**Search for a minimum direct gap target among crystals of space group Pm**

The task is to find, among 9 crystals of space group Pm, one with a minimum direct gap within 0.090 eV of 0.676 eV. Each candidate requires a separate PBEsol calculation in VASP. Known mean atomic mass of the candidates:

<table>
<tr><th>candidate</th><th>mean atomic mass (u)</th></tr>
<tr><td>Mg3Zn5S8</td><td>41.0</td></tr>
<tr><td>MgZn3Te4</td><td>91.4</td></tr>
<tr><td>Sc4AlIn3N8</td><td>41.5</td></tr>
<tr><td>MgZn3Se4</td><td>67.0</td></tr>
<tr><td>B4PN3</td><td>14.5</td></tr>
<tr><td>MgZn3S4</td><td>43.6</td></tr>
<tr><td>Pb2SeSO6</td><td>62.1</td></tr>
<tr><td>Ge4Te3Se</td><td>94.0</td></tr>
<tr><td>HfTiGe2O8</td><td>41.6</td></tr>
</table>

Rule from earlier results, limited to crystals of space group Pm: a higher mean atomic mass mostly goes with a smaller minimum direct gap. This rule guides the choice.

The first candidate is Pb2SeSO6, with a minimum direct gap of 2.923 eV.

The value is above the target, which calls for a higher mean atomic mass. Ge4Te3Se, at 94.0 u, gives 0.299 eV.

A straight line through the last two results puts the target at a mean atomic mass of about 89.4 u. Of the crystals left, MgZn3Te4 comes nearest, with 91.4 u, and gives 1.256 eV.

The search ends without a result. From the results so far and the rule that guided the search, the wanted crystal should have a mean atomic mass between 91.4 u and 94.0 u. No untried candidate lies in this range. The closest result is that of Ge4Te3Se, 0.299 eV.